# Adjusting the number of layers to set the effective electron mass of BN (R3m)

For BN (R3m), the goal is an effective electron mass of 0.945 mₑ within 0.020 mₑ, and r2SCAN+rVV10 calculations in VASP are used to find the number of layers that achieves it. Because the runs could be performed only at 1, 2, 3 and 4 layers, the search for the wanted value is restricted to these settings.

We begin at 4 layers, which yields 0.474 mₑ. With the first run at a limit of the range and its value too low, the search could move in one direction only. It turned next to 2 layers, and the result was 0.485 mₑ. Since the last change was in the right direction but too small, we go further to 1 layer and obtain 0.943 mₑ. This meets the target of 0.945 mₑ within the tolerance, and the search stops.